The aim is to locate the biaxial strain in the (010) plane for which the mean nearest-neighbour distance of CoNi2PdSi8 (Cm) comes to 2.3264 Å within 0.0010 Å, using r2SCAN in VASP. Keep in mind that the available settings are limited to -0.8, 0, +0.8 and +1.6 %.

The first run, at 0 %, gives 2.3171 Å.

The value so far is too low, and since stretching a crystal usually moves its atoms apart, the next setting to try is +0.8 %, which gives 2.3268 Å.

That is within the tolerance of the target, so the search stops here.

If the value is to be 2.3264 Å exactly, interpolation between the runs gives about +0.767 %.